We sought the pressure at which the lattice parameter c of CdCuSn2O4 (P4mm) reaches 8.3963 Å to within 0.0300 Å, using rev-vdW-DF2 calculations in VASP. Runs are available at 0, 1, 2 and 3 GPa and at no other settings.

The first calculation, at 0 GPa, gave 8.6123 Å. The value obtained so far was too high. Since pressure usually shortens the lattice parameters, the next run used 2 GPa, which gave 8.2472 Å. A linear estimate based on the last two runs places the target near 1.2 GPa. We therefore calculated at 1 GPa, the closest available setting, and obtained 8.4053 Å. This meets the target: at 1 GPa, the value is 8.4053 Å, reached after three runs.